This search goes through 10 crystals of space group I-4m2 that contain phosphorus to find a minimum optical phonon frequency of 48.2 cm⁻¹ within 2.0 cm⁻¹. The calculations use PBE in GPAW 26.7.0, one candidate at a time.

For each candidate, the bulk modulus has been calculated before. These values are summarised in the table that follows.

| candidate | bulk modulus (GPa) |
|---|---|
| YCoCuP2 | 135.43 |
| AlIn2SbP2 | 57.22 |
| In2BP3 | 78.90 |
| Al2TlP3 | 70.27 |
| AlIn2As2P | 58.93 |
| Al2GaAsP2 | 76.04 |
| Al3Sb2P | 58.20 |
| In3AsP2 | 56.75 |
| Al3AsP2 | 77.34 |
| In3Sb2P | 43.61 |

Earlier results are available for crystals of space group I-4m2 that contain phosphorus. They show that the minimum optical phonon frequency mostly rises with the bulk modulus, so a higher bulk modulus points to a higher minimum optical phonon frequency. This guides the selection.

Starting with Al2GaAsP2, the result is 94.5 cm⁻¹. The value lies above the target. The next choice is In3Sb2P, with a lower bulk modulus of 43.61 GPa. It gives 37.5 cm⁻¹. A linear estimate gives a bulk modulus of about 49.70 GPa. Among the remaining candidates, In3AsP2 comes closest at 56.75 GPa. It gives 54.4 cm⁻¹. The search ended without a match after three runs. Based on the results so far and the search rule, the sought crystal should have a bulk modulus between 43.61 GPa and 56.75 GPa. None of the untried candidates falls in this range. The closest result was that of In3AsP2, with 54.4 cm⁻¹.